To find a crystal with an electron affinity of 5.4 eV, within 0.1 eV, among 10 sheets that contain selenium, the candidates are calculated successively with LDA in SIESTA. The crystal structures had been relaxed beforehand with PBE+D3(BJ). The candidates, together with their band gaps from earlier calculations, are listed below.

```
candidate	form	band gap (eV)
Ga8Se7S	single layer	2.0
ZrHf2Se6	4 layers	0.2
Mo3Se2S4	single layer	1.7
AlAuSe2	2 layers	0.5
WTeSe	4 layers	0.6
W5Se4S6	single layer	1.8
SnSe2	3 layers	0.5
TiSnSe4	2 layers	0.0
ZrHfSe4	2 layers	0.3
Ga3Te2Se	2 layers	1.3
```

The choice is guided by a trend in earlier results for sheets that contain selenium: those with a larger band gap mostly show a smaller electron affinity. The search begins with Ga8Se7S, whose electron affinity is calculated to be 4.1 eV. Being too low, this value points to a crystal with a smaller band gap. WTeSe, with 0.6 eV, is calculated next and gives 3.7 eV. With WTeSe, the result moves away from the target, in contrast to what the rule of thumb suggests. Since the band gap is clearly not decisive by itself, the search is continued. Since the value falls short of the target, the next candidate should have a smaller band gap. The choice falls on TiSnSe4 (0.0 eV), which gives 5.6 eV. A straight line through the preceding two results meets the target at a band gap of approximately 0.1 eV. The candidate closest to this is ZrHf2Se6, with 0.2 eV, and it yields 5.4 eV. The result matches the target of 5.4 eV, so this crystal is the one sought.